At what thickness of a film with (110) faces does the surface energy of GaAs (zinc blende) come to 0.682 J/m², within a tolerance of 0.004 J/m²? This is settled by calculations at the PBEsol level in GPAW 26.7.0. Calculations are, however, available only at 4, 8, 12.1 and 16.1 Å, so the answer must be drawn from these settings alone.

Starting at 12.1 Å, one obtains 0.690 J/m². To learn how the value responds, a second calculation is carried out at 16.1 Å, the first having come out too high. It yields 0.692 J/m². Since the previous step led away from the target, the setting is taken to 8 Å on the other side, where the result is 0.680 J/m². As this is within the tolerance of the target, the search is complete, having required three runs in all.